Calculations with PBE+D3(BJ) in the unnamed code are used to find, among 12 crystals of the CdI2 type, a crystal whose density equals 3.52 g/cm³ to within 0.20 g/cm³. Only one candidate is calculated at a time.

The mean atomic mass of each candidate is already known and is listed in the following table.

| candidate | mean atomic mass (u) |
|---|---|
| TiSe2 | 68.60 |
| PbI2 | 153.67 |
| VS2 | 38.35 |
| Ti2O | 37.24 |
| PbO2 | 79.73 |
| MnF2 | 30.98 |
| SnSe2 | 92.22 |
| ZrSe2 | 83.06 |
| CaF2 | 26.02 |
| CdI2 | 122.07 |
| KP2 | 33.68 |
| TiTe2 | 101.02 |

For crystals of the CdI2 type, a higher mean atomic mass has been found in earlier results to go mostly with a higher density, and the selection was guided accordingly.

A first calculation is performed for CdI2 and yields a density of 5.72 g/cm³. Since the value is too high, the search moves to a lower mean atomic mass. For TiSe2, with 68.60 u, 5.55 g/cm³ is obtained. With the result above the target, MnF2 is selected next for its lower mean atomic mass of 30.98 u. This yields 3.76 g/cm³. A crystal with a lower mean atomic mass is required because the result lies above the target. CaF2, with a mean atomic mass of 26.02 u, is calculated next and gives 2.70 g/cm³. The search for a crystal with 3.52 g/cm³ was ended after four runs. The results indicate that such a crystal should have a mean atomic mass between 26.02 u and 30.98 u, yet the untried candidates all lie outside this range. The closest result is that of MnF2, 3.76 g/cm³.